## Dependence of the volume per atom of Si3Ge (Pmn2_1) on biaxial strain in the (001) plane

Calculations with LDA in CP2K 2026.2 serve to find the biaxial strain in the (001) plane that brings the volume per atom of Si3Ge (Pmn2_1) to 19.888 Å³, to within 0.040 Å³. Calculations are available only at -1.5, -0.75, 0, +0.75 and +1.5 %, so the answer must be chosen from these settings.

In the first run, at 0 %, the value obtained is 20.066 Å³.

The value so far is too high. Since stretching a crystal usually gives it more volume, the next run uses -0.75 %, which gives 19.878 Å³.

This meets the target of 19.888 Å³ within the tolerance, and no further runs are needed.